Our task is to find the pressure for which the volume per atom of SiGe (zinc blende) comes to 21.25 Å³, allowing a deviation of 0.05 Å³. The calculations are done with CHGNet 0.3.0+D3(BJ) in the chgnet package. Only a fixed set of settings is available for the runs, namely 0, 2, 4 and 6 GPa.

At 2 GPa, the starting point, the calculation yields 20.77 Å³. The result so far is too low. Since pressure lowers the volume per atom, the next setting should lie on the side that corrects this, so we ran 0 GPa, which gave 21.23 Å³. This meets the target within the tolerance, and the search stops here. All together, two runs were made.